The search covers 15 films that contain niobium, with a target density of states near the Fermi level of 0.43 states/eV per atom and a tolerance of 0.03 states/eV per atom. Calculations are made with PBE in Quantum ESPRESSO, one candidate at a time. For each candidate, the mean nearest-neighbour distance from previous calculations is shown in the table below.

| candidate | crystal structure | film | mean nearest-neighbour distance (Å) |
|---|---|---|---|
| TiTaNbC3(110) | I4mm | 6.7 Å | 2.14 |
| HfNbO4(001) | P2_1/c | 5.3 Å | 1.94 |
| NbW2Mo(010) | Imm2 | 4.5 Å | 2.64 |
| HfNbC2(11-20) | P-6m2 | 8.0 Å | 2.18 |
| ZrNb3C4(11-20) | R-3m | 4.8 Å | 2.18 |
| TaNbWSi6(001) | – | 13 Å, Nb at the surface | 2.55 |
| Nb2CO(11-20) | P-6m2 | 6.0 Å | 2.14 |
| NbN(11-20) | WC type | 10.3 Å | 2.17 |
| NbSi2(0001) | P6_422 | 6.6 Å | 2.59 |
| NbW6(110) | C2/m | 8.8 Å | 2.64 |
| Nb3VC2N2(11-20) | P-6m2 | 9.1 Å | 2.05 |
| ZrTiNb2N4(010) | C2/m | 4.7 Å | 2.06 |
| Ti3NbAl2C2(11-20) | P3m1 | 7.7 Å | 2.24 |
| NbAlC2(0001) | – | 9 Å, Al at the surface | 2.13 |
| Zr2Ti2NbN5(100) | C2/m | 13.6 Å | 2.10 |

In choosing among the candidates, use is made of the observation that, for films that contain niobium, a larger mean nearest-neighbour distance mostly goes with a higher density of states near the Fermi level. The search starts with ZrTiNb2N4(010), for which 0.66 states/eV per atom is obtained. Since the value is too high, HfNbO4(001) is calculated next for its smaller mean nearest-neighbour distance of 1.94 Å. The result is 0.43 states/eV per atom. The search among the crystals ends here, since this one fulfils the condition.